# Search over biaxial strain in the (001) plane for the band gap of MgZnCd2S4 (Pm)

Calculations with PBEsol in the unnamed plane-wave code were used to find the biaxial strain in the (001) plane at which the band gap of MgZnCd2S4 (Pm) came to 1.560 eV, to within 0.010 eV. Runs were available for -1.2, 0, +1.2 and +2.4 %, and only for these.

Starting at 0 %, the calculation returned 1.646 eV. The first value exceeded the target, and a second run at +1.2 % was needed to find the direction. It gave 1.556 eV. That met the target: at +1.2 %, the result was 1.556 eV, after two runs in all.